## Selecting from crystals that contain boron for a required band gap

Using PBEsol0 in VASP 6.6.1, we calculate the band gap of 9 crystals that contain boron one after the other until one of them comes within 0.060 eV of 7.155 eV. All structures used here were first relaxed with PBE.

For every candidate we already know the mean atomic mass, as listed below.

| candidate | structure | mean atomic mass (u) |
|---|---|---|
| ScBN2 | Cm | 20.95 |
| B6As2PN3 | P31m | 23.97 |
| B6AsP2N3 | P31m | 20.31 |
| Al2BAsN4 | Pm | 24.47 |
| BN | wurtzite | 12.41 |
| B2PN | P3m1 | 16.65 |
| InB3P4 | P-43m | 33.89 |
| B3PN2 | Imm2 | 15.24 |
| AlGaBAs3 | P3m1 | 55.38 |

In crystals that contain boron, as earlier results show, the band gap mostly decreases as the mean atomic mass becomes higher. This served as our guide in the search.

1. For AlGaBAs3, the first candidate, the calculated band gap is 1.317 eV.
2. The last result falls short, so we go to BN, where the mean atomic mass is lower (12.41 u). The calculation gives 7.177 eV.

This crystal is the one the search was after. Finding it took two runs in total.